The question is which of 11 crystals that contain lead has a minimum direct gap of 1.1 eV, within 0.1 eV. The minimum direct gap is calculated for one candidate at a time with rev-vdW-DF2 in Quantum ESPRESSO. For each candidate, the formation energy is already known from earlier calculations:

| candidate | structure | formation energy (eV/atom) |
|---|---|---|
| Ge3PbSe3S | Pm | -0.3320 |
| PbSb2Te4 | R-3m | -0.2011 |
| CdPb2Cl6 | P3m1 | -1.2384 |
| Pb4Bi2Te2S5 | R-3m | -0.5373 |
| SnPb2TeSe2 | P3m1 | -0.4782 |
| Pb2TeSe | C2/m | -0.4340 |
| SiPbSbP | R3m | 0.1182 |
| Pb4TeSeS2 | Pmm2 | -0.4915 |
| SrPbAsI | R3m | -1.1182 |
| SnPb3Br8 | P-6m2 | -0.9895 |
| Pb8SeS7 | Fmm2 | -0.6156 |

The choice draws on earlier results for crystals that contain lead: those with a higher formation energy mostly show a smaller minimum direct gap.

1. First in line is Pb4Bi2Te2S5, whose minimum direct gap is 0.4 eV.
2. With the result too low, SnPb3Br8 is chosen for its lower formation energy of -0.9895 eV/atom. It yields 2.6 eV.
3. A straight line through the last two results puts the target at a formation energy of about -0.6812 eV/atom. Of those left, Pb8SeS7 comes nearest (-0.6156 eV/atom), and it gives 1.0 eV.

Its value matches the target of 1.1 eV within the tolerance, so the search ends here.